The question was at which biaxial strain in the (001) plane the density of Cu3Ag (Cu3Au type) would be 9.501 g/cm³, with a tolerance of 0.010 g/cm³. It was answered by runs with r2SCAN in VASP. The available settings were limited to -2, -1, 0, +1 and +2 %, and no runs were made at other values.

The run at 0 % came first and gave 9.554 g/cm³. It was known that stretching a crystal usually lowers its density. As the value was too high, +1 % was chosen next, and it gave 9.501 g/cm³. The result lay within the tolerance around the target of 9.501 g/cm³, so no further run was made.